# How the biaxial strain in the (110) plane sets the density of Ca2AuAs (Heusler)

Here we want to know what biaxial strain in the (110) plane brings the density of Ca2AuAs (Heusler) to 6.1 g/cm³, within a tolerance of 0.1 g/cm³. Each step is a calculation with PBEsol using GPAW 26.7.0. You cannot pick any value you like here. Runs are possible at -3, -1.5, 0, +1.5 and +3 %, and at no other settings.

At 0 %, the first run comes out at 6.4 g/cm³. So far the value is too high. Since stretching a crystal usually lowers its density, the next setting should lie on the side this points to, so we try +3 %. It gives 6.1 g/cm³. Since this lies within the tolerance, no further runs are needed.